Zr2HfTiO8 (I-42m): biaxial strain in the (110) plane for a specified volume per atom

The biaxial strain in the (110) plane that brings the volume per atom of Zr2HfTiO8 (I-42m) to 11.22 Å³ ± 0.01 Å³ is sought, using PBE in SIESTA 5.4.2. Calculations can be set up at -1.5, -0.75, 0, +0.75 and +1.5 % and at no other settings.

Starting at 0 % gives 11.27 Å³. The current value is too high, and stretching a crystal usually gives it more volume. The search therefore moves to −1.5 %. The result there is 11.15 Å³. A straight line through the last two runs reaches the target near −0.62 %. The nearest available setting, −0.75 %, gives 11.21 Å³. The target is met within the tolerance, which ends the search.